We searched 13 chlorine-doped crystals for one with a change in volume per atom of 2.3 %, within 0.1 %, computing the change in volume per atom of each candidate in turn with r2SCAN in the unnamed code. The distance to the site's neighbours of every candidate is available from earlier calculations and is collected here.

| candidate | crystal structure | defect | mean distance to neighbours (Å) |
|---|---|---|---|
| Ti7WC4 | R3m | Cl-doped, cell of 24 atoms | 2.300 |
| La2CuO4 | I4/mmm | Cl-doped, cell of 35 atoms | 2.690 |
| CdHg2Se2S | Cmc2_1 | Cl-doped, cell of 36 atoms | 2.895 |
| Ba3TiTa2O9 | P-3m1 | Cl-doped, cell of 45 atoms | 2.408 |
| Zn3Cd2Te2S3 | R3m | Cl-doped, cell of 40 atoms | 2.691 |
| RbCa2AsSe | I-4m2 | Cl-doped, cell of 25 atoms | 2.725 |
| Ni3P | I-4 | Cl-doped, cell of 32 atoms | 2.410 |
| GaAgSe2 | I-42d | Cl-doped, cell of 32 atoms | 2.743 |
| ScGa2InSe6 | P-3m1 | Cl-doped, cell of 30 atoms | 2.520 |
| KYS2 | R-3m | Cl-doped, cell of 52 atoms | 2.935 |
| CdAg2SiS4 | Pmn2_1 | Cl-doped, cell of 32 atoms | 2.126 |
| MgSe | rock salt | Cl-doped, cell of 54 atoms | 2.857 |
| Ba2LaRuO6 | R-3 | Cl-doped, cell of 30 atoms | 2.420 |

In earlier results for chlorine-doped crystals, the change in volume per atom was mostly smaller where the distance to the site's neighbours was larger. The search uses this as a guide. The first candidate is Cl-doped CdHg2Se2S, whose change in volume per atom comes out as 2.0 %. The result is under the target, so the next choice was Cl-doped GaAgSe2, with its smaller distance to the site's neighbours of 2.743 Å. It gives 1.5 %. With Cl-doped GaAgSe2 the value moved the wrong way, so the distance to the site's neighbours is not the only factor at work, and we carried on with the remaining candidates. Since the result is too low, we chose Cl-doped ScGa2InSe6, whose distance to the site's neighbours is smaller at 2.520 Å, and obtained 0.2 %. The outcome for Cl-doped ScGa2InSe6 runs against the rule of thumb, showing that the distance to the site's neighbours does not account for everything. The search continued. Since the result is too low, we chose Cl-doped CdAg2SiS4, whose distance to the site's neighbours is smaller at 2.126 Å, and obtained 3.0 %. A linear estimate from the last two results points to a distance to the site's neighbours of about 2.224 Å. Among those left, Cl-doped Ti7WC4 (2.300 Å) is closest, with a result of 2.3 %. That is close enough to the target, 2.3 %, and the search ends with this crystal after five runs.